Using VASP and r2SCAN, the band gap of 12 crystals of space group C2/m is calculated one candidate at a time until a value of 3.273 eV within 0.100 eV is found. The table below lists the formation energy of each candidate, taken from earlier calculations.

| candidate | formation energy (eV/atom) |
|---|---|
| Na6CdSn2 | -0.2395 |
| Hf2Zn2GeO8 | -2.5849 |
| Ta4VC5 | -0.6855 |
| Ta6CN2 | -0.8656 |
| TiTaSi4 | -0.3990 |
| KAg3Se2 | -0.5112 |
| ZrGe3O8 | -2.2593 |
| Mg2TaN3 | -1.3669 |
| ZnPb2O3 | -1.2698 |
| GaInAg2O4 | -1.3330 |
| AlInCu2O4 | -1.7812 |
| LaY5Ta2O14 | -3.7590 |

For crystals of space group C2/m, earlier results indicate that the band gap is mostly smaller where the formation energy is higher. Candidates are chosen accordingly. A value of 4.043 eV is calculated for the first candidate, LaY5Ta2O14. A higher formation energy is sought because the last value is too high. The candidate Hf2Zn2GeO8 (-2.5849 eV/atom) is taken and gives 3.290 eV. The crystal sought is thereby found, and no further candidates are examined.